### Locating a crystal with a chosen electron affinity among films that contain sulfur

Aim of this experiment: find, among 8 films that contain sulfur, one with an electron affinity of 4.66 eV (tolerance 0.09 eV). Method: AM05 in SIESTA, one candidate after the other. We took the crystal structures from an earlier relaxation with r2SCAN.

The table below lists the band gap of each candidate, known from earlier calculations.

\begin{tabular}{lrrr}
\hline
candidate & crystal structure & film & band gap (eV) \\
\hline
Cd5SeS4(11-20) & R3m & 8.3 Å & 1.84 \\
SrS(001) & rock salt & 14.9 Å & 2.54 \\
Lu2S3(0001) & R-3c & 6.0 Å & 1.96 \\
CdPbTeS(11-20) & R3m & 4.2 Å & 1.76 \\
Cd4TeS3(11-20) & R-3m & 7.8 Å & 0.37 \\
Zn3SO2(110) & Cmc2\_1 & 15.3 Å & 1.82 \\
Zn2Cd3Se2S3(11-20) & R3m & 6.1 Å & 2.07 \\
AlGaS3(001) & C2/m & 20.3 Å & 1.52 \\
\hline
\end{tabular}

To guide the choice, we rely on a trend seen in earlier results for films that contain sulfur: where the band gap is larger, the electron affinity is mostly smaller.

The first calculation, for Cd5SeS4(11-20), gives 3.96 eV.

Since we are below the target, we move to a smaller band gap. AlGaS3(001), at 1.52 eV, gives 4.72 eV.

That meets the target of 4.66 eV, so the search stops with this crystal.